A worked search: density across crystals of space group P4mm

The task is to find a crystal with a density of 6.48 g/cm³ among 12 crystals of space group P4mm. A result within 0.40 g/cm³ counts. We run PBE in VASP 6.6.1, one candidate at a time.

To guide the choice, we use the mean atomic mass. It is known for all candidates, as listed below.

```
candidate      mean atomic mass (u)
BaZrNbSnO6                     53.6
W2Si3Ge                        87.4
Al2CuPtRu2                     85.8
Fe2CoNi2Pt5                   126.3
YSc2AlN4                       32.7
Ba2HfTiO6                      59.7
KNbSO2                         39.2
Zn4CdTe4Se                     96.3
TiAlCoIr                       81.5
MnAlInNi                       63.9
NiAgIr2                       137.8
Ba4ZrHf3S2O10                  70.0
```

For crystals of space group P4mm, past results show a trend. When the mean atomic mass is higher, the density is mostly higher as well. We let this guide the search.

We begin with Ba2HfTiO6. Its calculated density is 7.01 g/cm³. Too high, so the next pick has a lower mean atomic mass. That is BaZrNbSnO6, at 53.6 u, and it comes out at 6.20 g/cm³. So this is the crystal that matches the target of 6.48 g/cm³. The search ends.